The pressure is sought at which LaC2 (I4/mmm) has a minimum optical phonon frequency of 326.8 cm⁻¹ (tolerance 3.0 cm⁻¹). Runs are done with PBEsol in VASP. Runs can only be made at the following settings: 0, 4, 8 and 12 GPa.

Run 1 at 0 GPa: 289.0 cm⁻¹. With 8 GPa, the next run gives 325.3 cm⁻¹. This follows from the first run, which used the outermost setting and returned a value that was too low, so only one side of the range was left to search. This meets the target: at 8 GPa the value is 325.3 cm⁻¹, after two runs.